## Finding the biaxial strain in the (0001) plane that gives TiAg3 (P6_3/mmc) a target maximum zone-centre phonon frequency without LO shift

We look for the biaxial strain in the (0001) plane at which TiAg3 (P6_3/mmc) has a maximum zone-centre phonon frequency without LO shift of 190.4 cm⁻¹, within 0.5 cm⁻¹, and run MACE-MPA-0 calculations in MACE 0.3.16 to find it. Runs exist only at the following settings: -2, -1, 0, +1 and +2 %.

Starting at +1 %, the calculation gives 186.1 cm⁻¹. Too low, but one run leaves the direction unknown. We therefore run at −1 %, which yields 190.1 cm⁻¹. The result is close enough to the target, and no further run is needed.